Among 9 crystals of space group Ama2, the aim is to find one whose lattice parameter b equals 10.65 Å to within 0.10 Å. Candidates are calculated one after another with PBE in CP2K.

The following table gives the known mean atomic mass of every candidate.

| candidate | mean atomic mass (u) |
|---|---|
| Ba2SnS4 | 75 |
| Ca2SnS4 | 47 |
| SnPb2S4 | 94 |
| GaInCu2Se4 | 78 |
| TaW3 | 183 |
| In2CdTe2Se2 | 108 |
| Sr2SnS4 | 60 |
| Ta2NbSb | 144 |
| WMo | 140 |

Within crystals of space group Ama2, earlier results link a higher mean atomic mass to a smaller value of lattice parameter b in most cases. The candidates are chosen accordingly.

For SnPb2S4, the first candidate, the calculation gives 10.50 Å. Because the result is too low, GaInCu2Se4 is calculated next. Its mean atomic mass of 78 u is lower, and it yields 8.17 Å. The value for GaInCu2Se4 departs from the expected trend and moves away from the target. This shows that the mean atomic mass is not the sole influence. The search continues. To raise the value, the next candidate is Sr2SnS4, with a lower mean atomic mass of 60 u. Its result is 10.59 Å. The crystal therefore meets the requirement, and no further candidate is examined.